Matching a target basal-plane Drude plasma energy within crystals that contain hafnium

This search covered 12 crystals that contain hafnium and sought a basal-plane Drude plasma energy of 6.76 eV, within 0.20 eV. Each candidate was calculated individually with r2SCAN using VASP.

Earlier calculations had provided the volume per atom for every candidate, as summarised in the following table.

| candidate | volume per atom (Å³) |
|---|---|
| ZrHfTiN3 (I4mm) | 11.174 |
| HfTiPC (P3m1) | 13.965 |
| ZrHf2CN2 (P3m1) | 12.041 |
| HfTiAsC (P3m1) | 14.726 |
| HfWC2 (P-6m2) | 13.170 |
| Zr2HfCN2 (P-3m1) | 12.252 |
| HfWSi (I4mm) | 16.655 |
| HfTaSi (P4/nmm) | 17.695 |
| HfTiSnN3 (I4mm) | 11.697 |
| HfTiNbN3 (I4mm) | 10.740 |
| Hf2VCN2 (P3m1) | 10.878 |
| Hf2Mo (I4/mmm) | 19.732 |

Earlier results for crystals that contain hafnium showed that those with a larger volume per atom mostly had a lower basal-plane Drude plasma energy. This trend guided the choice of candidates.

The search started with HfTiNbN3 and obtained 8.62 eV. As the result was too high, HfTiPC followed, with a larger volume per atom of 13.965 Å³. It gave 3.63 eV. A linear estimate from the last two results indicated a volume per atom of about 11.942 Å³. The nearest remaining candidate, ZrHf2CN2 (12.041 Å³), yielded 6.83 eV. The result met the target of 6.76 eV within the tolerance, and this crystal was taken as the one sought.